This search covers 14 crystals of three elements. The target is a minimum direct gap of 5.806 eV, within 0.200 eV. We run GLLB-SC in GPAW 26.7.0 for one candidate at a time. Before these calculations, the structures were relaxed with a different method, PBEsol.

We already know the mean atomic mass of all candidates. The table gives it.

\begin{tabular}{lr}
\hline
candidate & mean atomic mass (u) \\
\hline
Al3InAs4 (Pm) & 62 \\
ZrSi5N8 (F-43m) & 25 \\
AlInO3 (R3c) & 38 \\
HfTi3O8 (Cm) & 38 \\
SnPbTe2 (R-3m) & 145 \\
Ga2CdSe4 (I-4) & 81 \\
Pb3SeS2 (I4/mmm) & 127 \\
Si2SnO6 (C2/c) & 30 \\
Ga2InN3 (Cmc2\_1) & 49 \\
PdPtBr4 (Pc) & 104 \\
ZrGeO4 (Cmmm) & 38 \\
Ti3GeO8 (C2) & 29 \\
Al2InN3 (Cmc2\_1) & 35 \\
BaHgTe2 (R-3m) & 148 \\
\hline
\end{tabular}

Which candidate comes next? For crystals of three elements, earlier results help. A higher mean atomic mass there mostly means a smaller minimum direct gap.

We start with Pb3SeS2. Its minimum direct gap comes out as 0.825 eV.

This is too low. So we pick a crystal with a lower mean atomic mass: ZrSi5N8, with 25 u. It gives 5.918 eV.

With 5.918 eV, ZrSi5N8 meets the target. In total we made two runs.